A target band gap among crystals of space group Pm

Which of 10 crystals of space group Pm has a band gap of 0.36 eV, within 0.07 eV? The band gap is calculated for one candidate at a time, with LDA in GPAW. Before the calculations, all structures were relaxed with PBE. The mean atomic mass of each candidate is already known. It is listed below.

| candidate | mean atomic mass (u) |
|---|---|
| Zn2Al2GaInO8 | 35.52 |
| HfMoO5 | 50.63 |
| Al3Ga2InN6 | 34.94 |
| Si4Ge3C | 42.78 |
| Pd4Si3Ge | 72.82 |
| AlGa5As5P | 65.10 |
| Al2In2CdHgO8 | 51.76 |
| Pt4Si3Ge | 117.15 |
| Ni3PtSi4 | 60.44 |
| Ni4Si3Ge | 48.96 |

Earlier results for crystals of space group Pm show that those with a higher mean atomic mass mostly have a smaller band gap. This trend guided the choice of candidates. The first calculation, for Pt4Si3Ge, gives 0.00 eV. The value is too low. The search moves to a lower mean atomic mass. AlGa5As5P, with 65.10 u, gives 0.39 eV. This crystal is therefore the one sought.